The task is to pick, from 16 crystals of four elements, a crystal with a maximum zone-centre phonon frequency without LO shift of 200.89 cm⁻¹ within 30.00 cm⁻¹. We calculate the maximum zone-centre phonon frequency without LO shift with SevenNet-l3i5 in SevenNet, one candidate at a time. We begin from the mean nearest-neighbour distance of each candidate, known from earlier calculations and shown in the table below.

| candidate | structure | mean nearest-neighbour distance (Å) |
|---|---|---|
| TiIrRu2Si4 | Pm | 2.48 |
| ZrHfNbN3 | I4mm | 2.22 |
| ScTaSiGe | Pmc2_1 | 2.58 |
| CeNi2SiGe | I4mm | 2.49 |
| TaAlSi2O8 | I-4m2 | 1.70 |
| CuAg2PdSn2 | Immm | 2.79 |
| Zr2Hf3NO4 | R3m | 2.24 |
| Cd4Fe2Te3Se3 | Pm | 2.63 |
| SrZn2CO | P3m1 | 2.20 |
| NaLiTa2O6 | Cmmm | 2.09 |
| V7WCN5 | Amm2 | 2.01 |
| Ca2ZrSnO6 | I4/m | 2.16 |
| CdCuW2O8 | P2 | 1.92 |
| YScTi2O7 | C2 | 1.90 |
| AlGaAg2O4 | P-3m1 | 2.02 |
| NaTa2HO6 | R3 | 1.84 |

In earlier results for crystals of four elements, the mean nearest-neighbour distance and the maximum zone-centre phonon frequency without LO shift mostly move in opposite directions, those with a larger mean nearest-neighbour distance having a lower maximum zone-centre phonon frequency without LO shift. We follow this trend in choosing. We begin with TiIrRu2Si4, which gives 409.96 cm⁻¹. The value lies above the target, so the next candidate should have a larger mean nearest-neighbour distance. We choose Cd4Fe2Te3Se3 (2.63 Å) and obtain 198.67 cm⁻¹. This is the crystal that was sought, so the search ends here.